A target mean nearest-neighbour distance of 2.736 Å, with a tolerance of 0.001 Å, is set for Ti2CuSb3 (P-4m2). The required shear strain between [100] and [001] is located by calculations with LDA in SIESTA. Only the settings 0, +1.8, +3.6 and +5.4 % are available for runs.

The first run, at +5.4 %, gives 2.728 Å. +3.6 % was chosen next and gave 2.736 Å. It was selected because the first run, made at an extreme setting, gave a value that was too low, which leaves only the settings on one side. The tolerance is met, and the search is concluded after two runs.